A search by effective hole mass among crystals that contain antimony

The task: among 15 crystals that contain antimony, find a crystal with an effective hole mass of 1.4 mₑ, within 0.1 mₑ. GPAW with PBE+D3(BJ) calculates one candidate after another. The following table collects the band gap of the candidates, as earlier calculations give it.

| candidate | structure | band gap (eV) |
|---|---|---|
| Sb2AsPO8 | Pm | 2.97 |
| BiSbS2Br2 | Pmn2_1 | 1.70 |
| Sb2Br5Cl | Amm2 | 2.82 |
| Ca2Sb2Te5 | P-3m1 | 0.41 |
| BiSbTeSe2 | P2/m | 0.31 |
| BiSbBr6 | C2 | 2.28 |
| Sb8Se5S7 | Pm | 0.88 |
| SbAsF6 | Pm | 4.71 |
| Sb2AsPS6 | Cm | 1.20 |
| Bi4Sb4Te5SeS6 | Pm | 0.53 |
| SbI3 | R-3 | 2.01 |
| Bi3SbTe3SeS2 | Cm | 0.51 |
| BaMg2Sb2 | P-3m1 | 0.82 |
| Al4Ga2SbAs4P | C222 | 1.11 |
| CuSbPCl | P3m1 | 0.42 |

Earlier results for crystals that contain antimony guide the search. In these crystals, the effective hole mass is mostly larger when the band gap is larger. We begin with Sb8Se5S7 and obtain 0.7 mₑ. Since the value is too low, we choose SbI3, with a larger band gap of 2.01 eV. The calculation gives 1.4 mₑ. This value meets the target of 1.4 mₑ, so the search has found its crystal.